### Selecting from crystals of space group P4/mmm by maximum zone-centre phonon frequency without LO shift

Which of 11 crystals of space group P4/mmm has a maximum zone-centre phonon frequency without LO shift of 560.68 cm⁻¹, within 20.00 cm⁻¹? We calculated the maximum zone-centre phonon frequency without LO shift with PBEsol in VASP 6.6.1, one candidate at a time. We list below the mean nearest-neighbour distance of each candidate. The values come from earlier calculations.

```
candidate,mean nearest-neighbour distance (Å)
Cd7Sb,3.09
NbAu3,2.86
Ti2RuMo,2.66
Zr2BC,2.38
WMoSi2Ge2,2.62
AuPt,2.78
InAlN2,2.20
NbWSi4,2.63
Al4CoPtRu2,2.54
SrMg2Pb,3.28
TaNbAg2,2.77
```

We guided the choice by a trend seen in earlier results for crystals of space group P4/mmm. Those with a larger mean nearest-neighbour distance mostly show a lower maximum zone-centre phonon frequency without LO shift.

The first candidate is WMoSi2Ge2. Its maximum zone-centre phonon frequency without LO shift is 420.40 cm⁻¹. The result falls short of the target. Zr2BC, with its smaller mean nearest-neighbour distance of 2.38 Å, gives 559.48 cm⁻¹. This crystal meets the target of 560.68 cm⁻¹, and the search ends.